Adjusting share of Ge replaced by Si to reach a chosen maximum zone-centre vibration frequency in Ge (diamond)

For Ge (diamond), the maximum zone-centre vibration frequency depends on the share of Ge replaced by Si. Runs with SCAN in VASP find the share of Ge replaced by Si that gives 500.62 cm⁻¹, within 9.00 cm⁻¹. Calculations can be done at 0, 12.5, 62.5, 75 and 100 % and at no other setting.

The search starts at 62.5 %. The result is 475.34 cm⁻¹.

Too low. With one run, the way to go is unclear. The second run, at 75 %, gives 497.63 cm⁻¹.

This is within the tolerance. The search ends.